Calculations with PBE+D3(BJ), run in CP2K, are used here to find which of 13 crystals that contain strontium has an elastic constant C11 of 135 GPa, within a tolerance of 8 GPa, testing one candidate at a time.

The starting point is the volume per atom of each candidate, which earlier calculations have already supplied:

| candidate | volume per atom (Å³) |
|---|---|
| SrMgF4 (P4/mmm) | 13.55 |
| SrAu2 (P6/mmm) | 24.91 |
| RbSrIBr2 (P4/mmm) | 44.64 |
| SrAgAs (P6_3/mmc) | 24.43 |
| Sr3BiN (Pm-3m) | 28.51 |
| Sr3BiAs (Pm-3m) | 39.68 |
| SrCaGe2O6 (P4/mmm) | 11.14 |
| SrCaF4 (P4/mmm) | 15.26 |
| Sr3PbO (Pm-3m) | 27.83 |
| SrSnO3 (cubic perovskite) | 13.91 |
| SrGa3 (Cu3Au type) | 22.28 |
| SrGe2PbO6 (P4/mmm) | 11.68 |
| Sr3BiP (Pm-3m) | 37.58 |

In earlier results for crystals that contain strontium, the volume per atom and the elastic constant C11 have mostly moved in opposite directions, so that a larger volume per atom meant a lower elastic constant C11. The search follows this trend.

The calculation for Sr3BiN, the first candidate, gives 98 GPa. The last result lies below the target, which calls for a smaller volume per atom. The candidate SrAgAs, at 24.43 Å³, yields 131 GPa. The target of 135 GPa has now been reached closely enough, and this crystal ends the search after two runs.